Among 15 crystals that contain sulfur, a crystal with a bulk modulus within 2.00 GPa of 60.35 GPa is sought. Each candidate is calculated in turn with PET-OMat-S, using UPET 0.3.1.

The volume per atom of each candidate, known from earlier calculations, is listed below.

| candidate | structure | volume per atom (Å³) |
|---|---|---|
| GeSnTeS | P4/mmm | 26.92 |
| Zn4Be2Se3S3 | Cm | 19.75 |
| Nb2Mo2SeS5 | Pm | 17.82 |
| Pb5TeS4 | C2/m | 28.65 |
| Y3Au3SeS5 | R3 | 25.16 |
| Cd3Cu3SeS5 | Cm | 22.12 |
| Be2HgTe2S | P3m1 | 23.72 |
| Zn2Cd3Te2Se2S | Cm | 28.68 |
| PdPt3S4 | Fmmm | 19.10 |
| Zn3Hg2Se3S2 | R3m | 24.91 |
| Ga2Cu2SeS3 | C2 | 19.92 |
| Al3CuAs2S2 | P-4m2 | 21.01 |
| ZrHfSiGeS2 | Pmm2 | 17.29 |
| Zn2Cr3AlS8 | R-3m | 18.09 |
| V2CuAuS4 | P-6m2 | 16.65 |

For crystals that contain sulfur, earlier results indicate that the bulk modulus is mostly lower where the volume per atom is larger. The choice of candidates follows this. A first calculation for Al3CuAs2S2 gives 72.04 GPa. This lies above the target. With its larger volume per atom of 23.72 Å³, Be2HgTe2S is calculated next and gives 48.74 GPa. Joining the last two results by a straight line gives about 22.37 Å³ as the volume per atom for the target. Cd3Cu3SeS5, with 22.12 Å³, is nearest among those left and gives 61.44 GPa. This crystal satisfies the tolerance and is the one looked for, and the search concludes after three runs.